My goal was a mean nearest-neighbour distance of 2.301 Å for TaVSe5 (I4mm), within 0.002 Å, by adjusting the pressure. I did the calculations in VASP 6.6.1 at the PBEsol level. Of all the settings, only 0, 0.5, 1, 1.5 and 2 GPa are open to me for runs.

Starting at 0 GPa, I got a value of 2.333 Å. The last result was too high, and since pressure usually brings the atoms closer together, 1 GPa was the sensible next setting. That run gave 2.316 Å. From a linear estimate based on the last two results, the target should lie near 1.88 GPa. I ran the closest available setting, 2 GPa, and got 2.302 Å. This meets the target of 2.301 Å within the tolerance, and I ended the search after three runs.